The aim was to find the biaxial strain in the (110) plane at which the density of Ba2TaBiO6 (Fm-3m) reached 7.89 g/cm³, within 0.01 g/cm³. Each run was a PBEsol calculation in VASP. Runs were possible only at -0.5, 0, +0.5 and +1 %.

The starting point was +0.5 %, where the value came out as 7.93 g/cm³.

At this point the result was too high. It is known that stretching a crystal usually lowers its density, so the search moved to +1 %. This gave 7.89 g/cm³. Since this lay within the tolerance, the search was complete.